### Searching crystals of space group Cmcm for a target maximum zone-centre phonon frequency without LO shift

We calculate the maximum zone-centre phonon frequency without LO shift of 9 crystals of space group Cmcm one by one with PBE in VASP until one reaches 854.5 cm⁻¹ within 30.0 cm⁻¹.

The following table shows the volume per atom of each candidate, taken from earlier calculations.

| candidate | volume per atom (Å³) |
|---|---|
| WO3 | 14.378 |
| YSi | 21.675 |
| NaHO | 11.234 |
| CuBiSCl2 | 22.676 |
| SrSnO3 | 13.762 |
| NbAsO4 | 13.771 |
| LiTaO3 | 14.422 |
| MgSeO4 | 12.727 |
| KTaO3 | 20.591 |

For crystals of space group Cmcm, earlier results link a larger volume per atom to a mostly lower maximum zone-centre phonon frequency without LO shift, and the search relies on this link.

The search starts at CuBiSCl2, whose maximum zone-centre phonon frequency without LO shift is 309.5 cm⁻¹. Since the result is too low, the next candidate has a smaller volume per atom. We choose KTaO3 (20.591 Å³) and obtain 874.9 cm⁻¹. With this value within the tolerance, the search has found its crystal after two runs.